This section searches for the strain along [100] under uniaxial stress at which AlGa2In3P6 (Cm) has a mean nearest-neighbour distance of 2.3975 Å, within 0.0010 Å. The runs use PBEsol in VASP. At present, the runs are limited to -1, 0, +1 and +2 %.

At 0 %, the starting run gives 2.4035 Å. It is known that stretching a crystal usually moves its atoms apart. With the current value too high, the next setting is −1 %, and it gives 2.3970 Å. With the target of 2.3975 Å met within the tolerance, the search ends. By interpolation, the setting for exactly 2.3975 Å is about −0.92 %.